We determine the share of Si replaced by Ge at which ZrHfCo4Si4 (Cmmm) has a lattice parameter c of 5.2649 Å. The tolerance is 0.0050 Å. Calculations use PBEsol as implemented in GPAW 26.7.0. Calculations are available only at 0, 25, 50, 75 and 100 %.

Our first run uses 0 % and returns 5.2378 Å.

A value that is too low results from the first, extreme setting. Only the settings on one side stay in play. 50 % follows and gives 5.2885 Å.

A linear estimate from the last two runs points to about 27 %. We run the closest available setting, 25 %. This yields 5.2637 Å.

The search is complete after three runs, as this result lies within the tolerance.